Among 13 crystals that contain calcium, we look for one with a Young's modulus of 216 GPa, to within 8 GPa. Candidates are calculated one after another with SevenNet-0+D3(BJ) in SevenNet. Earlier calculations give the formation energy for each candidate, as listed below.

```
candidate	structure	formation energy (eV/atom)
Ca2HfSnO6	C2/m	-2.96
Ca2HN	P-3m1	-0.88
CaMgCd2Cl8	P2_1/m	-1.78
CaMgCd2Cl8	P2/m	-1.78
BaSrCa2F8	P2/m	-3.93
Sr3Ca2O5	C2/m	-2.97
SrCaZr2O6	Cmmm	-3.31
CaWS4	I4_1/a	-1.06
ThCaBr6	Pmma	-2.11
SrCaHf2O6	P4/mmm	-3.43
Ca2NF	P-3m1	-2.12
CaHfBr6	Pmma	-1.81
Ca4SbAsO	I4mm	-1.77
```

Earlier results for crystals that contain calcium show that those with a higher formation energy mostly have a lower Young's modulus. This guides the choice of the next candidate.

1. Ca2HfSnO6 is calculated first and gives 196 GPa.
2. To raise the result, SrCaZr2O6 is taken next, with a lower formation energy of -3.31 eV/atom. It gives 219 GPa.

This is the crystal that was looked for. The search took two runs.